# Adjusting share of Zn replaced by Cu to reach a set mean nearest-neighbour distance for Zn4SiSn3P8 (C2)

For Zn4SiSn3P8 (C2), the share of Zn replaced by Cu that gives a mean nearest-neighbour distance of 2.2986 Å, within 0.0020 Å, is sought here with PBEsol in VASP. The accessible settings are limited to 0, 25, 50, 75 and 100 %, and no intermediate values can be run.

The first run, at 0 %, gives 2.3511 Å. With the first run at the end of the available range and its result too high, all remaining candidates lie on one side. 50 % is tried next and gives 2.3143 Å. Drawing a straight line through the last two results points to about 71 %. At 75 %, the nearest setting available, the result is 2.2998 Å. Here the result falls within the tolerance, which concludes the search.

Below, each run described above appears in the sequence in which it was performed.

```
share replaced (%)  mean nearest-neighbour distance (Å)
0                                                2.3511
50                                               2.3143
75                                               2.2998
```